At which share of Zn replaced by Mg does Zn5CdSe6 (P3m1) have a volume per atom of 23.04 Å³, to within 0.20 Å³? Calculations with LDA in the unnamed code are used to answer this. Runs are possible only at the following settings: 0, 20, 60, 80 and 100 %.

A first run at 60 % comes out at 24.33 Å³.

As the value is above the target and the direction is not yet known, a run at 20 % follows. The result is 23.04 Å³. The search is complete after two runs, since the value meets the tolerance.